The aim was to find the pressure at which NaI (rock salt) has a mean nearest-neighbour distance of 3.20 Å, to within 0.01 Å, using PBE calculations in SIESTA 5.4.2. The available runs are restricted to 0, 1, 2, 3 and 4 GPa, and intermediate settings were not computed.

Starting at 2 GPa, we obtain 3.16 Å. So far the result is too low. Because pressure usually brings the atoms closer together, the search continued with 0 GPa and obtained 3.26 Å. The last two runs, joined by a straight line, suggest roughly 1.2 GPa, and the nearest setting we could use, 1 GPa, yields 3.20 Å. That is close enough to the target, 3.20 Å, and the search stops here after three runs.